Here we search for the biaxial strain in the plane normal to [001] that gives Cu2ZnSnS4 (I-4) a shortest interatomic distance of 2.276 Å, within 0.001 Å, using PBEsol in the unnamed plane-wave code. Only the settings 0, +0.75, +2.25 and +3 % are available for runs.

We start at 0 % and get 2.271 Å. The value is too low. Since stretching a crystal usually moves its atoms apart, the next setting to try is +2.25 %, which gives 2.285 Å. A linear estimate from the last two runs points to about +0.80 %, so we run at +0.75 %, the closest setting, and get 2.276 Å. This meets the target within the tolerance, and the search ends.